# Searching crystals of space group R3m for a chosen maximum zone-centre phonon frequency without LO shift

This search goes through 10 crystals of space group R3m, calculating one maximum zone-centre phonon frequency without LO shift at a time with SevenNet-l3i5 in SevenNet 0.13.0, until one comes within 10.00 cm⁻¹ of 313.37 cm⁻¹.

Earlier calculations give the mean nearest-neighbour distance for every candidate, as shown in the following table.

<table>
<tr><th>candidate</th><th>mean nearest-neighbour distance (Å)</th></tr>
<tr><td>InNiAg2Au</td><td>2.7725</td></tr>
<tr><td>InAgTeS</td><td>2.8115</td></tr>
<tr><td>Ga5AsP4</td><td>2.3890</td></tr>
<tr><td>Zr2Hf3C4N</td><td>2.3025</td></tr>
<tr><td>Ti3Co8W</td><td>2.4620</td></tr>
<tr><td>BeGeAs2</td><td>2.3196</td></tr>
<tr><td>Zn2Cd2Te3Se</td><td>2.6892</td></tr>
<tr><td>Ti2SiN</td><td>2.2321</td></tr>
<tr><td>Al2Cd4CuIr</td><td>2.6648</td></tr>
<tr><td>NbWC</td><td>2.1343</td></tr>
</table>

In earlier results for crystals of space group R3m, the mean nearest-neighbour distance and the maximum zone-centre phonon frequency without LO shift mostly move in opposite directions, so a larger mean nearest-neighbour distance points to a lower maximum zone-centre phonon frequency without LO shift. This guides the choice.

For InNiAg2Au, the first candidate, the calculated maximum zone-centre phonon frequency without LO shift is 212.23 cm⁻¹.

The value falls short of the target, so we go to a smaller mean nearest-neighbour distance. For Al2Cd4CuIr (mean nearest-neighbour distance 2.6648 Å), the result is 306.93 cm⁻¹.

With a result this close to 313.37 cm⁻¹, this crystal is the answer, found after two runs.